For ZrHfO4 (P-4m2), the goal is a density of 8.16 g/cm³, with a tolerance of 0.01 g/cm³. The setting to vary is the biaxial strain in the (001) plane, and each run is a SevenNet-0+D3(BJ) calculation in SevenNet. The available runs cover 0, +0.5, +1 and +1.5 % and nothing in between.

The search opens at 0 %, where the result is 8.22 g/cm³.

So far the result is too high, and stretching a crystal usually lowers its density. That points the search toward +0.5 %, where the value becomes 8.16 g/cm³.

With the target reached within the tolerance, no further runs are needed. In total the search took two runs.